The question was which of 11 crystals of space group R3m had a mean nearest-neighbour distance of 2.4530 Å, within 0.0200 Å. We calculated the mean nearest-neighbour distance one candidate at a time, with OFR2 in VASP 6.6.1. The mean atomic mass was already known for every candidate. It is listed below.

```
candidate,mean atomic mass (u)
BaNiCu2,80.8
BaTiO3,46.6
GaAl3As4,56.3
InCdPS,72.6
AlCdAsSe,73.3
BaPbO3,78.5
Al3GaSb4,79.7
AlGaSbAs,73.3
SnSiO4,35.1
ZrNbCN,52.5
BaZn2Ni,81.7
```

We relied on a trend seen in crystals of space group R3m. Where the mean atomic mass was higher, the mean nearest-neighbour distance was mostly larger too. The next candidate was picked on that basis. The first candidate was BaTiO3. Its mean nearest-neighbour distance came out as 2.0629 Å. That was too low. So a crystal with a higher mean atomic mass came next: InCdPS, with 72.6 u. It gave 2.5253 Å. Too high. The next candidate needed a lower mean atomic mass. GaAl3As4 had 56.3 u and gave 2.4490 Å. This crystal met the target of 2.4530 Å. The search ended.